## Searching crystals that contain aluminium for a given Young's modulus

Here the search is over 9 crystals that contain aluminium for a Young's modulus of 335.4 GPa, allowing 10.0 GPa. The calculations are done one at a time with r2SCAN+D3(BJ) in the unnamed plane-wave code. From earlier calculations, the volume per atom of each candidate is already known:

```
candidate   structure  volume per atom (Å³)
Al4Se3S          P3m1                24.121
AlInCu2O4       P-3m1                11.621
AlGa2N3        Cmc2_1                10.946
Al2TeSe           R3m                27.988
AlN          wurtzite                10.305
AlInSbAs         P3m1                28.460
AlGaInN3           Cc                12.123
Al3Ga2InP6       P31m                20.954
YScAlN3          P3m1                11.271
```

Among crystals that contain aluminium, the earlier results show a trend: a larger volume per atom mostly comes with a lower Young's modulus. This tells us where to look.

Starting with Al2TeSe, the calculated Young's modulus is 42.1 GPa. The value is below the target. A crystal with a smaller volume per atom is needed, so I took AlN (volume per atom of 10.305 Å³), and it gives 330.9 GPa. This crystal matches the target within tolerance, which ends the search.